Among 9 crystals of space group I4_1/a, the search looks for one with an elastic constant C11 of 407.48 GPa, within 10.00 GPa. Each candidate is calculated separately with PET-MAD-S 1.6 in UPET.

Earlier calculations give the volume per atom of each candidate, listed below.

```
candidate  volume per atom (Å³)
GeSnO4                    10.38
Li4AsH                    15.25
HfGeO4                    10.31
Li4PH                     14.61
MgMoO4                    10.91
ZrGeO4                    10.46
Li4NF                      9.65
CaWS4                     24.07
BaWS4                     28.64
```

The choice of candidate follows a trend from earlier results for crystals of space group I4_1/a: where the volume per atom is larger, the elastic constant C11 is mostly lower.

For MgMoO4, the first candidate, the result is 198.69 GPa.

The result is too low, so the next candidate has a smaller volume per atom: HfGeO4, with 10.31 Å³. It gives 440.32 GPa.

Since the value is above the target, a crystal with a larger volume per atom is chosen next. This is ZrGeO4, at 10.46 Å³, and it gives 407.64 GPa.

This crystal meets the target of 407.48 GPa, found after three runs.